**Setting the volume per atom of Mg3CdO4 (Pm-3m) through the biaxial strain in the (111) plane**

For Mg3CdO4 (Pm-3m), I look for the biaxial strain in the (111) plane at which the volume per atom comes to 10.536 Å³, within 0.010 Å³, using AM05 in VASP 6.6.1. The available runs cover -1.5, -1, -0.5 and 0 %, with nothing in between.

The first run, at 0 %, gives 10.655 Å³.
The value so far is too high. Since stretching a crystal usually gives it more volume, I move to -0.5 %, which gives 10.580 Å³.
From the last two runs, a linear estimate gives about -0.79 %. The nearest available setting is -1 %, and there I get 10.506 Å³.
Although 10.536 Å³ falls between the results for the neighbouring settings -1 % and -0.5 %, neither of them comes within the tolerance, so the search ends without a match. Of the two, -1 % comes closest with 10.506 Å³, and interpolating linearly between them puts the target near -0.80 %.

The table below lists all the runs I describe above, in the order I ran them.

\begin{tabular}{lr}
\hline
strain (\%) & volume per atom (Å³) \\
\hline
0 & 10.655 \\
-0.5 & 10.580 \\
-1 & 10.506 \\
\hline
\end{tabular}